**Solution: choosing one of the crystals of space group P4/mmm by its bulk modulus**

I search 10 crystals of space group P4/mmm for a bulk modulus of 38.78 GPa, allowing 8.00 GPa. One candidate at a time, I compute the bulk modulus with PET-OMAD-S in UPET.

For each candidate I already know the volume per atom from earlier calculations:

| candidate | volume per atom (Å³) |
|---|---|
| AlCu | 12.98 |
| MgPd | 15.53 |
| GeSnS2 | 21.42 |
| SnPb3Te3Se | 31.66 |
| Ti2Ru3Mo | 14.17 |
| Ta2NbRu3 | 15.57 |
| CaCdF4 | 13.17 |
| TaCu2Ir | 13.70 |
| WMoS6 | 24.93 |
| K3I2Br | 35.36 |

Among crystals of space group P4/mmm, a larger volume per atom has mostly gone with a lower bulk modulus in earlier results, and this guides my choice.

I start with CaCdF4, whose bulk modulus comes out as 98.29 GPa. The value is too high, so the next candidate is GeSnS2, with a larger volume per atom of 21.42 Å³. It yields 68.19 GPa. I draw a straight line through the last two results. It meets the target at a volume per atom near 29.48 Å³, so I take SnPb3Te3Se, with 31.66 Å³, and get 38.87 GPa. This crystal is the answer, and I need no further candidates.